We calculate the minimum direct gap of 10 crystals that contain arsenic one by one with HSEsol in VASP until one reaches 0.652 eV within 0.100 eV. We use crystal structures that were relaxed beforehand with PBE.

The mean atomic mass of each candidate is already known and appears in the following table.

```
candidate   structure  mean atomic mass (u)
GaInSbAs          R3m                 95.31
Ga4SbAs3        P-43m                 78.18
AlGaInAs3        Imm2                 72.72
GaIn2As2P        P3m1                 80.03
Al3As2PO12         C2                 25.21
Ga3AlAs4         P3m1                 66.98
In6SbAsP4          C2                 84.12
Al4As3P          Amm2                 45.46
Al5AsP4           R3m                 33.37
AlIn2As3         P3m1                 80.23
```

The choice follows a trend from earlier results for crystals that contain arsenic: where the mean atomic mass is higher, the minimum direct gap is mostly smaller.

For the first candidate, Al3As2PO12, the calculation yields 6.029 eV. To bring the result down, we take a crystal with a higher mean atomic mass, namely GaInSbAs at 95.31 u. Its result is 0.184 eV. A straight line through the last two results puts the target at a mean atomic mass of about 89.70 u. Of the remaining candidates, In6SbAsP4 comes closest, with 84.12 u, and gives 0.602 eV. This crystal is the one the search looks for, so it ends here.